### Adjustment of pressure to reach a prescribed lattice parameter a for ZnS (zinc blende)

At which pressure does the lattice parameter a of ZnS (zinc blende) come to 5.214 Å, within 0.009 Å? This is answered by PBEsol calculations carried out in Quantum ESPRESSO 7.5. Results can be obtained at 0, 2.5, 5, 7.5 and 10 GPa and at no intermediate or additional settings.

At 0 GPa, a value of 5.351 Å is obtained. It is known that pressure usually shortens the lattice parameters. With the current value too high, 2.5 GPa was therefore chosen next, and 5.300 Å was obtained.

A straight line through the last two runs reaches the target at about 6.7 GPa. The nearest available setting is 7.5 GPa, which gives 5.213 Å. This is within the tolerance, and the search ends.

All runs described above are listed below in the order in which they were made.

```
pressure (GPa)  a (Å)
0               5.351
2.5             5.300
7.5             5.213
```